Objective: the biaxial strain in the (0001) plane at which Si3SnC4 (P3m1) has a volume per atom of 12.53 Å³, to within 0.06 Å³. Method: LAK as implemented in VASP. Calculations are available only at the following settings: -3, -1.5, 0, +1.5 and +3 %.

At -3 %, the initial calculation yields 11.24 Å³.

The result so far is too low. Given that stretching a crystal usually gives it more volume, 0 % is chosen next and yields 11.87 Å³.

The linear estimate is +3.1 %. The nearest setting, +3 %, is calculated next and gives 12.52 Å³.

The target of 12.53 Å³ is thus reached within tolerance after three runs.